We look for the crystal among 9 crystals of space group P3m1 that contain tin whose Fermi velocity is 5.82 ×10⁵ m/s, within 0.10 ×10⁵ m/s, and calculate the Fermi velocity of one candidate at a time with LDA in SIESTA. Earlier calculations give the mean nearest-neighbour distance of each candidate, as the table below lists.

```
candidate	mean nearest-neighbour distance (Å)
VGeSnC	2.171
InNiSn	2.569
GeSn2C	2.319
SnTeSe	2.892
NiCuSn	2.466
SiGeSn2	2.570
InAgSn	2.873
TaGeSnC	2.269
HfSnSO	2.458
```

Earlier results for crystals of space group P3m1 that contain tin show that those with a larger mean nearest-neighbour distance mostly have a higher Fermi velocity, and this guides the choice of the next candidate.

We begin with GeSn2C and obtain 4.09 ×10⁵ m/s.

Too low, so we pick a crystal with a larger mean nearest-neighbour distance. The choice is InNiSn, at 2.569 Å, which gives 7.04 ×10⁵ m/s.

The linear estimate from the two latest results points to a mean nearest-neighbour distance near 2.466 Å. The closest remaining candidate is NiCuSn, at 2.466 Å, which yields 5.85 ×10⁵ m/s.

The result for NiCuSn, 5.85 ×10⁵ m/s, meets the target, so the search stops after three runs.